**Selecting from crystals that contain magnesium by band gap**

Among 11 crystals that contain magnesium, one with a band gap of 5.1 eV (tolerance 0.2 eV) is sought. Candidates are calculated one after the other with PBEsol in CP2K. Before these calculations, all structures were relaxed with LDA.

The following table lists the candidates together with their known mean atomic mass.

```
candidate,structure,mean atomic mass (u)
Mg2Sc2AlGaO8,Pm,25.9
YMgGa,P-62m,61.0
MgZn2S3,Cc,41.9
MgScGaO4,R3m,29.0
MgSnO3,R-3,38.2
BaMgVO4,I4mm,39.5
MgZnSe2,P6_3mc,61.9
ScAlMgO4,R3m,22.9
LiMg2Sn,Cm,43.6
MgO,rock salt,20.2
CaMgSi2O6,C2/c,21.7
```

The choice of candidates is guided by earlier results for crystals that contain magnesium, in which a higher mean atomic mass mostly came with a smaller band gap.

A first calculation, for MgSnO3, yields 2.8 eV. Since the value is too low, the next candidate is MgO, with a lower mean atomic mass of 20.2 u. Its result is 5.0 eV. This crystal is the one sought, and the search ends with two runs in total.